Strain along [001] under uniaxial stress needed for a given minimum direct gap in PbTiO3 (P4mm)

Goal: find the strain along [001] under uniaxial stress at which the minimum direct gap of PbTiO3 (P4mm) reaches 3.32 eV, within 0.02 eV. Calculations with HSE03 in VASP. The crystal structures used here had been relaxed with PBEsol. Only -1.5, -0.75, 0, +0.75 and +1.5 % are open for calculation.

Starting at 0 %: 3.27 eV. The value is below target. To find the direction, a second run at +1.5 % gives 3.42 eV. Straight-line estimate: +0.50 %. Next run at +0.75 %, the nearest available, returns 3.35 eV. Between 0 % and +0.75 % there is no further setting, and neither hits 3.32 eV within tolerance. Best result: +0.75 %, at 3.35 eV. Interpolating linearly between the two gives about +0.47 % for the target.